Which of 9 crystals of space group P-3m1 has an elastic constant C44 of 59.9 GPa, within 6.0 GPa? We calculate the elastic constant C44 for one candidate at a time with PET-OMat-S in UPET 0.3.1. We already know the mean nearest-neighbour distances from earlier calculations. They are:

```
candidate,mean nearest-neighbour distance (Å)
TaNb2C3,2.234
Ni6Cu2PdSn3,2.550
NbMnSb2,2.717
Mg4ZnCdO6,2.157
NbAlWC,2.318
Ba2EuSi6,2.695
FeAuTe2,2.691
Hf2NbCN2,2.263
CoNi7Si4,2.331
```

Earlier results on crystals of space group P-3m1 show mean nearest-neighbour distance and elastic constant C44 moving in opposite directions in most cases. So a larger mean nearest-neighbour distance points to a lower elastic constant C44. We start with FeAuTe2, which gives 5.8 GPa. That is too low. So we take a crystal with a smaller mean nearest-neighbour distance: Ni6Cu2PdSn3, at 2.550 Å. It gives 24.5 GPa. The last two results, joined by a straight line, point to a mean nearest-neighbour distance of about 2.283 Å. Nearest among the remaining crystals is Hf2NbCN2, with 2.263 Å. Its result is 184.3 GPa. We need to come down, so we choose CoNi7Si4, whose mean nearest-neighbour distance is larger, at 2.331 Å. This gives 56.3 GPa. So CoNi7Si4 is the answer, with 56.3 GPa. In total, four runs were needed.